Runs with PET-MAD-S 1.6 in UPET are used to find the biaxial strain in the (100) plane at which Al4CuRu (Cmmm) has a density of 5.50 g/cm³, to within 0.01 g/cm³. Calculations are available only at the following settings: -1, 0, +1 and +2 %.

The first setting tried is 0 %, and the value there is 5.42 g/cm³. As the result to date is too low, and because stretching a crystal usually lowers its density, the search moves to -1 %. This gives 5.50 g/cm³. That is close enough to 5.50 g/cm³, and no further runs are made. In total two runs were needed.